The aim is to find the strain along [0001] under uniaxial stress at which Y2ScAlO6 (R-3) has a minimum direct gap of 4.45 eV to within 0.02 eV, using PBEsol in VASP. We can carry out calculations at -1.6, -0.8, 0, +0.8 and +1.6 %, and at no other settings.

A first calculation at 0 % yields 4.37 eV. The value lies below the target, so a second point at −0.8 % was calculated to fix the direction. It gives 4.29 eV. The last two points, joined by a straight line, meet the target at about +0.80 %. We used +0.8 %, the nearest setting, which gives 4.45 eV. Close enough to 4.45 eV, so the search is complete.